# Matching a target volume per atom within crystals that contain cadmium

Question: which of 12 crystals that contain cadmium has a volume per atom of 16.5 Å³, within 0.9 Å³? The volume per atom is calculated with CHGNet 0.3.0 in the chgnet package, one candidate at a time. Below, the mean atomic mass of each candidate, known in advance.

```
candidate          mean atomic mass (u)
Ga2CdTe4 (I-4)                      109
Sc4CdPb (P-6m2)                      83
CdNiO2 (R-3m)                        51
Ti2CdNiO6 (R3)                       36
Cd5CoO6 (P3m1)                       60
MnCdTe2 (Pmmm)                      106
Cd3BiAs2N (P-6m2)                   101
ZnCdO2 (Cm)                          52
MgCd2TeO6 (Fm-3m)                    47
Mg2Zn5CdSe8 (R3m)                    70
MgCd2O3 (Cmc2_1)                     50
BaCd (CsCl type)                    125
```

Among crystals that contain cadmium, those whose mean atomic mass is higher have mostly shown a larger volume per atom in earlier results. The search uses this as a guide. First candidate: MgCd2O3, with a volume per atom of 14.5 Å³. The result is too low. Next comes ZnCdO2, whose mean atomic mass is higher (52 u). It gives 14.6 Å³. Since the result falls short of the target, the next candidate is chosen with a higher mean atomic mass. This is Cd5CoO6, with a mean atomic mass of 60 u, and its calculation yields 16.3 Å³. Cd5CoO6 gives 16.3 Å³ and meets the target, after three runs.